Out of 10 crystals that contain aluminium, we want one whose elastic constant C12 comes to 41.2 GPa, with a tolerance of 2.0 GPa. The elastic constant C12 is computed with PET-OMat-S+D3(BJ) in UPET, one candidate after another. Here are the formation energies of the candidates, all from earlier calculations.

| candidate | structure | formation energy (eV/atom) |
|---|---|---|
| Sc2AlInN4 | P4/mmm | -1.264 |
| AlGa2In3P6 | P3m1 | -0.287 |
| Al4GaAs4P | R3m | -0.414 |
| Al3In3As5P | P3m1 | -0.272 |
| ScAl2InN4 | P4/mmm | -0.974 |
| Al2BAsP2 | I-4m2 | -0.228 |
| AlAgHg2Te4 | I-42m | -0.176 |
| AlGaIn2Se3S | P3m1 | -0.542 |
| Sc2AlIn2N5 | R3m | -1.012 |
| Al3Ga5Se8 | P3m1 | -0.596 |

The choice is guided by what earlier results show for crystals that contain aluminium: where the formation energy is higher, the elastic constant C12 is mostly lower.

We start with Sc2AlIn2N5, which gives 125.3 GPa.

We are above the target. The next crystal, AlAgHg2Te4, has a higher formation energy (-0.176 eV/atom) and gives 37.8 GPa.

Drawing a straight line through the last two points, we expect the target near a formation energy of -0.208 eV/atom. We pick Al2BAsP2 (-0.228 eV/atom), the nearest remaining, and get 40.5 GPa.

With this result, the crystal we were after has been found.